### Finding a given longitudinal speed of sound within crystals of two elements

Among 10 crystals of two elements, one with a longitudinal speed of sound of 14.35 km/s, within 0.20 km/s, is sought. Each candidate gets a separate WC calculation in GPAW.

Earlier calculations give the volume per atom of each candidate:

\begin{tabular}{lrr}
\hline
candidate & structure & volume per atom (Å³) \\
\hline
GaN & rock salt & 9.6 \\
LiMg & CsCl type & 20.2 \\
Be2C & antifluorite & 6.8 \\
LaZn & CsCl type & 25.2 \\
AlP & rock salt & 16.0 \\
AlP & wurtzite & 20.5 \\
Mg2Pb & antifluorite & 26.5 \\
BaO & rock salt & 21.0 \\
ZnTe & wurtzite & 27.8 \\
InAs & zinc blende & 28.1 \\
\hline
\end{tabular}

In earlier results for crystals of two elements, those with a larger volume per atom mostly have a lower longitudinal speed of sound. The choice of candidate follows this trend.

1. Candidate one is BaO, at 4.66 km/s.
2. Since the result lies below the target, Be2C comes next, with a smaller volume per atom of 6.8 Å³. Its value is 14.43 km/s.

This crystal fits the target, and no further candidates are needed.